Search over share of Al replaced by In for AlN (wurtzite), target density 4.38 g/cm³ within 0.20 g/cm³, using PBE in GPAW 26.7.0. Choice of setting is restricted to 0, 25, 50, 75 and 100 %.

Start at 0 %, giving 3.18 g/cm³. Too low at the first run, which used the outermost setting. The next run therefore uses 50 % and gives 5.32 g/cm³. A straight line through the last two results points to about 28 %. 25 % is the nearest setting and gives 4.38 g/cm³. The target of 4.38 g/cm³ is met within tolerance, so the search stops here.